AlGa3O6 (Cm): biaxial strain in the (010) plane for a specified mean nearest-neighbour distance

Goal: a mean nearest-neighbour distance of 1.8522 Å for AlGa3O6 (Cm), within 0.0007 Å, set by biaxial strain in the (010) plane. All runs are PBEsol calculations in VASP 6.6.1. The available settings are limited to -1.5, -1, -0.5 and 0 %. No other values can be run.

The first run, at 0 %, gives 1.8568 Å. The current value is too high, and stretching a crystal usually moves its atoms apart. The search therefore moves to -0.5 %. The result there is 1.8521 Å. This is close enough to 1.8522 Å. The search is complete. Between the runs, interpolation gives about -0.489 % for exactly 1.8522 Å.